## Search among crystals that contain antimony for a crystal with a set Young's modulus

Among 11 crystals that contain antimony, a crystal with a Young's modulus of 261.5 GPa, within 8.0 GPa, is sought. Candidates are calculated one after the other with MACE-MPA-0 in MACE 0.3.16.

Earlier calculations provide the mean nearest-neighbour distance of every candidate, as shown below.

```json
[
  {"candidate": "Ti2AgSbO6 (R3)", "mean nearest-neighbour distance (Å)": 1.98},
  {"candidate": "AlGa2SbP2 (P3m1)", "mean nearest-neighbour distance (Å)": 2.43},
  {"candidate": "Li2NbSbO6 (R-3)", "mean nearest-neighbour distance (Å)": 2.00},
  {"candidate": "Ba3SrBiSb (Pmmm)", "mean nearest-neighbour distance (Å)": 3.60},
  {"candidate": "GaIn3Sb4 (P-43m)", "mean nearest-neighbour distance (Å)": 2.76},
  {"candidate": "In6SbAs5 (P3m1)", "mean nearest-neighbour distance (Å)": 2.69},
  {"candidate": "LiSbSe2 (Pmmn)", "mean nearest-neighbour distance (Å)": 2.76},
  {"candidate": "AlBSbAs (Pm)", "mean nearest-neighbour distance (Å)": 2.28},
  {"candidate": "BaPd2SbP (P4mm)", "mean nearest-neighbour distance (Å)": 2.72},
  {"candidate": "PbSb2O6 (P-31m)", "mean nearest-neighbour distance (Å)": 2.09},
  {"candidate": "K2TaSbO6 (P4/mmm)", "mean nearest-neighbour distance (Å)": 2.18}
]
```

Among crystals that contain antimony, a larger mean nearest-neighbour distance has mostly been found together with a lower Young's modulus in earlier results. The choice of the next candidate is guided by this. A first calculation was made for Ba3SrBiSb, giving 31.5 GPa. Since the result was too low, K2TaSbO6 was chosen next for its smaller mean nearest-neighbour distance of 2.18 Å. A value of 266.9 GPa was obtained. The target of 261.5 GPa is met by this crystal, so the search is ended here.